**Choosing a crystal with a set band gap from a group of crystals that contain selenium**

The task was to find which of 12 crystals that contain selenium had a band gap of 2.83 eV, within 0.07 eV. The band gap was calculated with HSE06@PBE in GPAW for one candidate at a time. Before these calculations, all structures had been relaxed with r2SCAN.

The table below gives the mean atomic mass of every candidate, which was known before the search.

| candidate | structure | mean atomic mass (u) |
|---|---|---|
| Zn3CdTe2Se2 | Pm | 90.21 |
| TlBiSe2 | R-3m | 142.83 |
| Mg4Ga2Ag2Se3S5 | P1 | 53.10 |
| Ca3SnSe4 | Pmmm | 69.35 |
| Rb2Pt3Se4 | Fmmm | 119.12 |
| Zn2TeSe | P-4m2 | 84.33 |
| TaSeN | C2/m | 91.31 |
| BiSeCl | Pnma | 107.80 |
| Mg2Zn2Se3S | Pm | 56.04 |
| MgZn2Te2Se | Cm | 81.54 |
| ZnCd3Se4 | Pmc2_1 | 89.81 |
| CdSeO4 | Pmn2_1 | 42.56 |

The choice was guided by earlier results for crystals that contain selenium, in which a higher mean atomic mass was mostly found together with a smaller band gap.

The first candidate was TaSeN, with a calculated band gap of 1.21 eV. Since the result was below the target, I moved to a lower mean atomic mass and took CdSeO4 (42.56 u). This gave 4.06 eV. A linear estimate from the last two results placed the target at a mean atomic mass of about 63.60 u. The nearest candidate left was Ca3SnSe4 (69.35 u), which gave 1.55 eV. The last two results, joined by a straight line, pointed to a mean atomic mass of about 55.69 u. The next candidate was therefore Mg2Zn2Se3S, with 56.04 u, and it gave 2.81 eV. This identified the crystal that had been sought, so no more candidates were checked.